Which of the films that contain arsenic has the wanted ionisation energy

Among 10 films that contain arsenic, we look for an ionisation energy of 5.12 eV, within 0.02 eV. Calculations with PBEsol in SIESTA handle one candidate at a time. The atomic positions and cells come from an earlier relaxation with PBE.

Earlier calculations already give the band gap of each candidate. The table below lists them.

| candidate | crystal structure | film | band gap (eV) |
|---|---|---|---|
| AlGa2As3(11-20) | P3m1 | 6.1 Å | 0.34 |
| Ga3InAs4(010) | Cm | 4.1 Å | 1.86 |
| Al5As2P3(100) | – | 8 Å, As at the surface | 1.28 |
| In3SbAs2(100) | Imm2 | 8.9 Å | 0.83 |
| GaInAsP(11-20) | R3m | 6.2 Å | 0.54 |
| Al2In3As4P(11-20) | R3m | 8.4 Å | 1.25 |
| Ga3AlAs4(11-20) | P3m1 | 4.1 Å | 1.88 |
| GaAs(110) | zinc blende | 10.2 Å | 0.88 |
| In5AsP4(100) | Imm2 | 4.2 Å | 1.83 |
| Ga2In3AsP4(11-20) | R3m | 8.2 Å | 1.31 |

Past calculations on films that contain arsenic point to a trend. A larger band gap mostly comes with a higher ionisation energy. This guides the choice of candidates.

The first calculation is for In5AsP4(100). It yields 5.28 eV. The result is too high. The next pick is Ga2In3AsP4(11-20), with a smaller band gap of 1.31 eV. It returns 5.12 eV. This crystal is the one the search was looking for.